This search goes through 12 crystals of two elements to find an effective hole mass of 1.8 mₑ within 0.1 mₑ. The calculations use LDA (VWN) in FLEUR, one candidate at a time. The geometries used here come from an earlier relaxation with PBEsol.

Earlier calculations provide the band gap for every candidate. The following table collects these values.

| candidate | band gap (eV) |
|---|---|
| AlN (wurtzite) | 4.2 |
| BeTe (wurtzite) | 2.2 |
| Li2Te (antifluorite) | 2.3 |
| SnO2 (I4_1/amd) | 1.4 |
| SnC (zinc blende) | 0.8 |
| CsF (rock salt) | 5.2 |
| GaN (wurtzite) | 1.9 |
| Li3Bi (Fm-3m) | 0.4 |
| SrS (rock salt) | 2.2 |
| TiO2 (I4_1/amd) | 2.0 |
| CaF2 (fluorite) | 7.0 |
| MgS (rock salt) | 2.6 |

Earlier results are available for crystals of two elements. They show that the effective hole mass mostly rises with the band gap, so a larger band gap points to a larger effective hole mass. This guides the selection. Starting with Li2Te, the result is 0.5 mₑ. The result is below the target. A larger band gap is chosen next: CsF, with 5.2 eV, which gives 1.8 mₑ. The crystal therefore meets the target. No further candidates were examined.